Using GPAW with HSE06@PBE, we determine the biaxial strain in the (0001) plane at which the band gap of ZrSiC2 (P3m1) comes to 1.531 eV, allowing a tolerance of 0.008 eV. Relaxation of the crystal structures had been carried out earlier, with r2SCAN. Runs are limited to -1.6, -0.8, 0, +0.8 and +1.6 %, and no intermediate settings are available.

The first run, at 0 %, gives 1.622 eV. The value exceeds the target. Since one run alone does not indicate the direction, we try +0.8 % next and obtain 1.659 eV. From the last two runs, a linear estimate puts the target at roughly -1.97 %. The run at -1.6 %, the nearest available setting, gives 1.536 eV. The target value is thus reached within the tolerance, and the search ends at this point.